## Finding the biaxial strain in the (001) plane at which GeC (rock salt) reaches a target in-plane stress

The task is to find the biaxial strain in the (001) plane at which GeC (rock salt) has an in-plane stress of 6.324 GPa, to within 0.900 GPa. Calculations with LAK, performed in VASP 6.6.1, provide the answer. Only the settings -3, -1.5, +1.5 and +3 % can be used in the calculations.

The run at +1.5 % serves as a starting point and gives 3.945 GPa.

It is known that more stretching needs more tensile stress. With the present value too low, the search therefore continues with +3 %, and the result is 8.260 GPa. Since +1.5 % and +3 % are neighbouring settings whose results bracket the target of 6.324 GPa, and neither result is within the tolerance, no available setting satisfies the condition. The nearest result is 8.260 GPa, obtained with +3 %. By linear interpolation the target corresponds to about +2.3 %.